For AlGa2InSb4 (P-4m2), the biaxial strain in the (100) plane giving a mean nearest-neighbour distance of 2.6959 Å within 0.0010 Å is searched for, using PBE as implemented in GPAW. The settings considered here are restricted to -1.5, -1, -0.5 and 0 %.

At 0 %, a value of 2.7180 Å is obtained. It is known that stretching a crystal usually moves its atoms apart. With the current value too high, the calculation was therefore repeated at -0.5 %, which yielded 2.7119 Å. A linear estimate from the last two runs places the target near -1.81 %. The closest setting available is -1.5 %, and it yields 2.6953 Å. The result is therefore sufficiently close to the target of 2.6959 Å, and no further runs were needed.